**Density of Pt6Si2Ge (P31m) as a function of pressure**

For Pt6Si2Ge (P31m), the question is which pressure gives a density of 16.485 g/cm³ within 0.040 g/cm³. Each run is a PET-MAD-S 1.6 calculation in UPET. The entries for this crystal cover 0, 2, 4, 6 and 8 GPa and no other settings.

The search begins at 4 GPa with a result of 16.201 g/cm³. So far the value is too low. It is known that pressure raises the density. Accordingly 6 GPa is tried next and yields 16.402 g/cm³. Since the last step fell short in the right direction, the search moves on to 8 GPa. The result is 16.595 g/cm³. Between the neighbouring settings 6 GPa and 8 GPa, the result crosses the target of 16.485 g/cm³, but both values miss the tolerance. Closest is 6 GPa, giving 16.402 g/cm³. A straight line through the two results meets the target at roughly 6.9 GPa.

The table that follows lists each run described above, in order.

<table>
<tr><th>pressure (GPa)</th><th>density (g/cm³)</th></tr>
<tr><td>4</td><td>16.201</td></tr>
<tr><td>6</td><td>16.402</td></tr>
<tr><td>8</td><td>16.595</td></tr>
</table>